Using LAMMPS and EAM, we look for the strain along [100] under uniaxial stress at which the calculated mean nearest-neighbour distance of TaW (Amm2) equals 2.763 Å, allowing a deviation of 0.001 Å. The calculations in this exercise can only be run at the following settings: -2.4, -1.2, 0, +1.2 and +2.4 %.

A first run at 0 % gives a value of 2.767 Å.

Our current result is too high, and we know that stretching a crystal usually moves its atoms apart. This tells us which side of the range to search, and the next run, with -2.4 %, gives 2.758 Å.

A linear estimate from the last two runs puts the target at roughly -1.1 %. The nearest setting available is -1.2 %, which gives 2.763 Å.

The value 2.763 Å at -1.2 % meets the target, so we stop here, having made three runs.